**Selecting among crystals of the CsCl type by lattice parameter a**

Which of 15 crystals of the CsCl type has a lattice parameter a of 2.9336 Å, within 0.0400 Å? To answer this, the candidates are calculated one at a time with RPBE in VASP.

The table below lists the mean atomic mass of each candidate. These values are already known.

| candidate | mean atomic mass (u) |
|---|---|
| TiAl | 37.42 |
| AlP | 28.98 |
| BiS | 120.52 |
| InPd | 110.62 |
| NaCl | 29.22 |
| LiF | 12.97 |
| AlNi | 42.84 |
| ScPt | 120.02 |
| YSb | 105.33 |
| PbTe | 167.40 |
| PbS | 119.63 |
| HfGe | 125.56 |
| YHg | 144.75 |
| ScAl | 35.97 |
| ZnCu | 64.46 |

Among crystals of the CsCl type, the mean atomic mass and the lattice parameter a mostly rise together. So a higher mean atomic mass points to a larger lattice parameter a. This guides the next choice.

The search starts with PbS. It gives 3.7003 Å.

The result is too high. The next candidate is LiF, with a lower mean atomic mass of 12.97 u. It gives 2.5978 Å.

By a linear estimate, the target needs a mean atomic mass of about 45.46 u. Among the remaining crystals, AlNi is closest (42.84 u). It gives 2.9151 Å.

That matches the target. No further crystal needs to be checked.